The task was to identify which of 12 chlorine vacancies in crystals that contain chlorine has a defect formation energy of 3.5 eV within 0.1 eV. The defect formation energy was computed successively for individual candidates with PBE in VASP. As a starting point, the table below lists the maximum shift of a host atom of each candidate as obtained in earlier calculations.

```
candidate    crystal structure                                                                  defect  max. shift of a host atom (Å)
Cs2CrAgCl6               P-3m1                                            Cl vacancy, cell of 29 atoms                          0.378
MgCl2                 P4_2/mnm     Cl vacancy, −1% biaxial strain in the (001) plane, cell of 23 atoms                          0.112
CsK3Cl4                  Pm-3m                              Cl vacancy (next to 6 K), cell of 31 atoms                          0.086
NaAg3Br2Cl2               P4mm                    Cl vacancy (next to 2 Ag and 4 Na), cell of 31 atoms                          0.352
AlCl3                     R-3c                                            Cl vacancy, cell of 31 atoms                          0.257
Ag2BrCl                   R-3m  Cl vacancy, −1.5% biaxial strain in the (0001) plane, cell of 27 atoms                          0.373
CsMgCl3               P6_3/mmc                                            Cl vacancy, cell of 29 atoms                          0.095
CsRbICl                   P4mm                                            Cl vacancy, cell of 31 atoms                          0.842
Cs4PCl                  Pmc2_1                                            Cl vacancy, cell of 23 atoms                          0.187
RbClO3                     R3m                                            Cl vacancy, cell of 34 atoms                          1.240
FePCl                   Pmn2_1                                            Cl vacancy, cell of 23 atoms                          0.129
Na3ICl2                  P-3m1                                            Cl vacancy, cell of 23 atoms                          0.033
```

The choice of candidates was guided by earlier results for chlorine vacancies in crystals that contain chlorine, in which a larger maximum shift of a host atom mostly goes with a lower defect formation energy. The search started with the Cl vacancy in Cs2CrAgCl6, whose defect formation energy comes out as 2.1 eV. As the result falls short of the target, we turned to a crystal with a smaller maximum shift of a host atom, namely the Cl vacancy in Na3ICl2 (0.033 Å), which yields 4.4 eV. Linear estimation from the two most recent results points to a maximum shift of a host atom of about 0.168 Å. Among the remaining crystals, the Cl vacancy in Cs4PCl, with 0.187 Å, is closest and gave 4.0 eV. A straight line through the two most recent results meets the target at a maximum shift of a host atom near 0.379 Å. The nearest remaining candidate, the Cl vacancy in Ag2BrCl with 0.373 Å, gives 2.7 eV. Fitting a straight line to the last two points, the target corresponds to a maximum shift of a host atom near 0.259 Å. The Cl vacancy in AlCl3, at 0.257 Å, is the nearest candidate left and yields 3.5 eV. The result lies within the tolerance, and this crystal is therefore the one sought.